On the pressure at which AlBN2 (P3m1) attains a set lattice parameter c

Sought: the pressure at which the lattice parameter c of AlBN2 (P3m1) reaches 4.593 Å, within 0.003 Å. This is answered by calculations with AM05 in VASP 6.6.1. Calculations are possible at 0, 4, 8 and 16 GPa and at no other setting.

First, 0 GPa is tried, giving 4.664 Å. The value so far is too high. Since pressure usually shortens the lattice parameters, 8 GPa was run next. It gave 4.628 Å. The last two runs, joined by a straight line, point to about 15.8 GPa. At 16 GPa, the nearest available, 4.595 Å is obtained. This result lies within the tolerance, so no further runs are needed. Total: three runs.